For AlIn2N3 (P-3m1), the pressure is varied until the lattice parameter c equals 7.8094 Å within 0.0050 Å. Each run is a MACE-MPA-0 calculation in MACE. The accessible settings are limited to 0, 2, 4 and 8 GPa.

At 2 GPa, the first result is 7.8231 Å. The current value is too high. Since pressure usually shortens the lattice parameters, the next run uses 8 GPa. It gives 7.7561 Å. By a linear estimate, the target lies at about 3.2 GPa. Running at the nearest available setting, 4 GPa, gives 7.7995 Å. The results for the adjacent settings 2 GPa and 4 GPa enclose 7.8094 Å, yet each lies outside the tolerance. The closest result belongs to 4 GPa and amounts to 7.7995 Å. Joining the two results by a straight line gives an estimate of about 3.2 GPa for the target.

The runs are summarized below in the sequence in which they were carried out.

| pressure (GPa) | c (Å) |
|---|---|
| 2 | 7.8231 |
| 8 | 7.7561 |
| 4 | 7.7995 |